Calculations with HSE06 in the unnamed code were used to find the strain along [0001] under uniaxial stress that brought the density of CdSnPb2Se4 (R3m) to 7.318 g/cm³, within 0.005 g/cm³. Settings available for the runs: -1.6, -0.8, 0, +0.8 and +1.6 %. Nothing in between could be run.

First run at -0.8 %: 7.361 g/cm³.

The value so far was too high. Since stretching a crystal usually lowers its density, the next run used 0 %, on the side this pointed to, and gave 7.341 g/cm³.

From a straight line through the last two points, the target lay at about +0.92 %. At +0.8 %, the nearest available setting, the result was 7.320 g/cm³.

This result was close enough to the target of 7.318 g/cm³, within the tolerance, and the search was finished.